At which share of Sb replaced by As does the volume per atom of InSb (zinc blende) reach 30.858 Å³, within 0.300 Å³? We answer this with calculations using PET-OMat-S+D3(BJ) in UPET. The calculations can be done only at 0, 25, 50, 75 and 100 %.

The first run is at 25 %. It gives 33.399 Å³. The result is above the target. We do not yet know the direction. A second run at 75 % gives 30.191 Å³. The target lies between the results at 25 % and 75 %. So the next run is at 50 %, between the two. It gives 31.764 Å³. The target, 30.858 Å³, falls between the results for 50 % and 75 %. No setting lies between these two. Neither result is close enough. The best available is 75 %, which gives 30.191 Å³. Linear interpolation puts the target at about 64 %.